The question for this entry: which of 11 crystals that contain tin has a formation energy of −0.65 eV/atom, within 0.09 eV/atom? We calculate the formation energy with PBE in CP2K 2026.2, one candidate at a time.

Before starting, it helps to have the volume per atom of each candidate at hand. These values come from earlier calculations:

| candidate | volume per atom (Å³) |
|---|---|
| GeSn (wurtzite) | 30.14 |
| SiSn2Pb (P3m1) | 33.72 |
| MgSn5O6 (Cm) | 19.46 |
| SnPbBiP (R3m) | 35.29 |
| CdSnPb4Te6 (P-3m1) | 34.07 |
| MgTiGeSnO6 (R3) | 12.21 |
| LaIn2Sn (P4/mmm) | 28.04 |
| Zn2GeSnO6 (R3) | 10.98 |
| SrSnO3 (cubic perovskite) | 14.19 |
| Hf3Sn3N8 (P-6) | 17.17 |
| Ba2TiSnO6 (Amm2) | 14.44 |

To pick candidates we lean on earlier results for crystals that contain tin: those with a larger volume per atom mostly have a higher formation energy.

We start with Zn2GeSnO6, which gives −1.39 eV/atom. Since we fell short, we look for a larger volume per atom. Hf3Sn3N8, at 17.17 Å³, gives −0.60 eV/atom. That meets the target of −0.65 eV/atom within the tolerance, and the search stops here.